# Selecting from crystals of space group R3 by Debye temperature

We look for a crystal among 10 crystals of space group R3 with a Debye temperature of 509.86 K, to within 10.00 K. Each candidate is calculated separately, using MACE-MPA-0 in MACE.

The following table gives the known mean atomic mass of each candidate.

<table>
<tr><th>candidate</th><th>mean atomic mass (u)</th></tr>
<tr><td>YAl2InO6</td><td>35.4</td></tr>
<tr><td>Lu3GaO6</td><td>69.1</td></tr>
<tr><td>BaAl2SnO6</td><td>40.6</td></tr>
<tr><td>ZnCuGe2O6</td><td>37.0</td></tr>
<tr><td>Pt3RuSi3Ge</td><td>105.4</td></tr>
<tr><td>ZnCuSn2O6</td><td>46.2</td></tr>
<tr><td>NaHf2BiO6</td><td>68.5</td></tr>
<tr><td>MgSn2PbO6</td><td>56.5</td></tr>
<tr><td>ZnCuPb2O6</td><td>63.9</td></tr>
<tr><td>NiSiBi2O6</td><td>60.1</td></tr>
</table>

The search is guided by a trend seen in earlier results for crystals of space group R3. Those with a higher mean atomic mass mostly have a lower Debye temperature.

The search begins with ZnCuSn2O6, whose Debye temperature is 400.05 K.

Too low, so we choose a lower mean atomic mass. The next candidate is ZnCuGe2O6 (37.0 u), which gives 538.86 K.

Drawing a straight line through the last two results, we expect the target near a mean atomic mass of 38.9 u. The closest remaining candidate is BaAl2SnO6 at 40.6 u, which gives 494.00 K.

After three runs, the workflow stops without finding a suitable crystal. The earlier results and the search rule point to a mean atomic mass between 37.0 u and 40.6 u. No candidate left to try lies in that interval, and the nearest value we obtained was 494.00 K, for BaAl2SnO6.